### Setting pressure to reach a chosen band gap in GaAl3N4 (P3m1)

The band gap of GaAl3N4 (P3m1) is to be brought to 3.29 eV, within 0.01 eV, by adjusting the pressure. All runs use PBE in Quantum ESPRESSO 7.5. Calculations are available only at the following settings: 0, 1.5, 3 and 4.5 GPa.

The run at 0 GPa returns 3.13 eV.

An extreme setting was used for the first run, and the resulting value fell short of the target. The remaining settings all lie on one side of it. Of these, 1.5 GPa came next and gave 3.19 eV.

A straight line through the last two runs reaches the target at about 4.0 GPa. The nearest available setting, 4.5 GPa, gives 3.29 eV.

This lies within the tolerance, and the search ends here.